Problem: at which biaxial strain in the (001) plane does the maximum atomic spin moment of MnFeCo3Ni3 (P-4m2) reach 2.43 μB, within 0.01 μB? We answer this with calculations using LDA in FLEUR. The crystal structures were relaxed beforehand with PBEsol. Only the settings 0, +1.2, +2.4 and +3.6 % are available for the calculations.

At 0 %, the calculation gives 2.41 μB. A first result below the target at the outermost setting leaves only one direction open. The search therefore turns to +2.4 % and finds 2.46 μB. From the last two points, a straight line predicts the target at roughly +1.0 %. We choose +1.2 %, which is closest. The result is 2.43 μB. This is within the tolerance. The search ends here.

The next table summarizes the runs described so far. They are listed in the order in which they were carried out.

| strain (%) | max. spin moment of an atom (μB) |
|---|---|
| 0 | 2.41 |
| 2.4 | 2.46 |
| 1.2 | 2.43 |